Here it is shown how the strain along [001] under uniaxial stress can be found at which the mean nearest-neighbour distance of Sc2InN3 (I4/mmm) equals 2.213 Å to within 0.001 Å. Each run is a calculation with PBE in VASP. Runs are restricted to a fixed set of settings, namely -2.25, -1.5, -0.75 and 0 %.

The first run is made at 0 %, and a value of 2.238 Å is obtained.
A value that is too high has been obtained. As stretching a crystal usually moves its atoms apart, the next run is made at -1.5 %. This run yields 2.223 Å.
A straight line through the last two runs reaches the target at about -2.50 %. The nearest setting available is -2.25 %, where 2.213 Å is obtained.
The target is therefore met within the tolerance, and the search ends here after three runs.